### A search by defect formation energy among point defects in crystals that contain silicon

The task is to find, among 15 point defects in crystals that contain silicon, one with a defect formation energy of 2.62 eV, within 0.10 eV. Candidates are calculated one by one with PBEsol in VASP 6.6.1.

Earlier calculations give the maximum shift of a host atom of each candidate:

| candidate | crystal structure | defect | max. shift of a host atom (Å) |
|---|---|---|---|
| W3MoSi7Ge | Cm | W vacancy (site 1 of 3), cell of 35 atoms | 0.1 |
| LaNbSi2O8 | I-4m2 | Si vacancy (site 2 of 2), cell of 35 atoms | 0.6 |
| Si5Ge4Sn3 | P3m1 | Si vacancy (site 1 of 5), cell of 35 atoms | 0.6 |
| WMoSi4 | C2/m | Mo-on-W antisite, cell of 36 atoms | 0.0 |
| PdPtSi | I-4m2 | Si vacancy, cell of 23 atoms | 0.1 |
| Si5GeSn2 | Amm2 | Si-on-Ge antisite, cell of 32 atoms | 0.0 |
| Mg6SiGe2 | Immm | Si interstitial, cell of 37 atoms | 0.1 |
| Si5Ge6Sn | Cm | Si vacancy (site 2 of 5), cell of 35 atoms | 0.3 |
| Si7C | Cm | C-on-Si antisite (site 3 of 7), cell of 32 atoms | 0.3 |
| NbSi3C4 | R3m | C vacancy (site 2 of 4), cell of 31 atoms | 0.2 |
| Ru4Si3Ge | R3 | Ru vacancy (next to 2 Ge, 6 Ru and 5 Si), cell of 31 atoms | 0.2 |
| CoPtSi4 | R-3m | Pt interstitial, cell of 25 atoms | 0.2 |
| Si2GeC | P3m1 | Ge-on-Si antisite (site 1 of 6), cell of 36 atoms | 0.1 |
| ZrTiSi2 | Pmc2_1 | Ti vacancy, cell of 31 atoms | 0.1 |
| CoNiSi4 | R-3m | Ni-on-Co antisite, cell of 24 atoms | 0.0 |

For point defects in crystals that contain silicon, a larger maximum shift of a host atom mostly goes with a higher defect formation energy. We use this to pick the next candidate.

1. The Si-on-Ge antisite in Si5GeSn2 is calculated first. It gives 0.04 eV.
2. Too low. Next comes a crystal with a larger maximum shift of a host atom, the C vacancy in NbSi3C4 (0.2 Å). Result: 0.76 eV.
3. The last result is too low. So a crystal with a larger maximum shift of a host atom is next: the Si vacancy in Si5Ge6Sn, with 0.3 Å. It gives 2.64 eV.

The tolerance is met, so this is the crystal we wanted.